### Among crystals of space group Cmmm: a crystal with a target Debye temperature

A Debye temperature of 247.23 K is wanted, within 20.00 K. The candidates are 9 crystals of space group Cmmm. Each is calculated in turn, with r2SCAN in the unnamed plane-wave code.

For each candidate, the mean atomic mass is known in advance. The values are as follows.

| candidate | mean atomic mass (u) |
|---|---|
| ZnCd2Co6Si3 | 60.7 |
| Cs2Rb3KBr6 | 86.7 |
| SiGeO4 | 27.5 |
| Ti3NbN4 | 36.6 |
| HfGeO4 | 52.5 |
| TiGeO4 | 30.7 |
| HfSnO4 | 60.2 |
| ZrGeO4 | 38.0 |
| TaIrO4 | 72.9 |

Earlier results are available for crystals of space group Cmmm. They show that those with a higher mean atomic mass mostly have a lower Debye temperature, and the candidates are chosen accordingly. First, SiGeO4 is calculated. The result is 944.74 K. The value is too high. The next candidate, Cs2Rb3KBr6, has a higher mean atomic mass (86.7 u). For it, 153.36 K is obtained. A straight line through the last two results puts the target at a mean atomic mass of about 79.7 u. Of the crystals left, TaIrO4 comes nearest, with 72.9 u. It gives 354.20 K. The search ends without a match. From the results so far and the search rule, the wanted crystal should have a mean atomic mass between 72.9 u and 86.7 u. No untried candidate falls in this range. The closest result was obtained for Cs2Rb3KBr6, at 153.36 K.